Which of 11 crystals with the wurtzite structure has a volume per atom of 22.296 Å³, within 0.700 Å³? The volume per atom is calculated with PET-OMat-S in UPET, one candidate at a time.

The mean atomic mass is known for every candidate. It is given below:

\begin{tabular}{lr}
\hline
candidate & mean atomic mass (u) \\
\hline
ZnTe & 96.5 \\
HgTe & 164.1 \\
BeTe & 68.3 \\
HfN & 96.2 \\
AlN & 20.5 \\
CuCl & 49.5 \\
BSb & 66.3 \\
AgCl & 71.7 \\
BeS & 20.5 \\
WC & 97.9 \\
ZrS & 61.6 \\
\hline
\end{tabular}

Earlier work on crystals with the wurtzite structure links mean atomic mass to volume per atom. A higher mean atomic mass mostly comes with a larger volume per atom. The choice of candidates follows this.

The search begins with AlN. The result is 10.633 Å³. The result is below the target, so we pick a crystal with a higher mean atomic mass. This is AgCl, with 71.7 u. It yields 27.644 Å³. By a linear estimate, the target corresponds to a mean atomic mass of about 55.6 u. Among those left, ZrS (61.6 u) is closest. The calculation gives 21.724 Å³. This crystal meets the target. No further candidates are needed.